The search concerns 10 films that contain gallium, and the goal is an ionisation energy of 5.374 eV, within 0.060 eV. With PBE in VASP, the candidates are calculated one at a time. The table that follows lists the band gap of each candidate, taken from earlier calculations.

| candidate | crystal structure | film | band gap (eV) |
|---|---|---|---|
| GaInN2(110) | I-42d | 6.8 Å | 0.800 |
| MgGaInO4(11-20) | R3m | 6.8 Å | 1.660 |
| Ga2SbAs(11-20) | P3m1 | 4.2 Å | 1.513 |
| LiGaS2(11-20) | R3m | 7.2 Å | 2.976 |
| Ga2BiSb(11-20) | R3m | 8.9 Å | 0.277 |
| Ga4InSb2As3(010) | Imm2 | 8.5 Å | 0.357 |
| GaAgSe2(110) | I-42d | 4.3 Å | 2.160 |
| Ga5AsP4(11-20) | R3m | 5.9 Å | 0.477 |
| AlGaSe3(010) | Cc | 13.7 Å | 1.441 |
| AlGaAsN(11-20) | P3m1 | 5.4 Å | 0.475 |

In the search that follows, one guide is the trend seen earlier for films that contain gallium: where the band gap is larger, the ionisation energy is mostly higher as well.

We begin with MgGaInO4(11-20), which gives 6.063 eV. With the last value too high, GaInN2(110) is taken next, as its band gap (0.800 eV) is smaller. The calculation yields 5.382 eV. That matches the target of 5.374 eV within the tolerance, so this is the crystal that was looked for.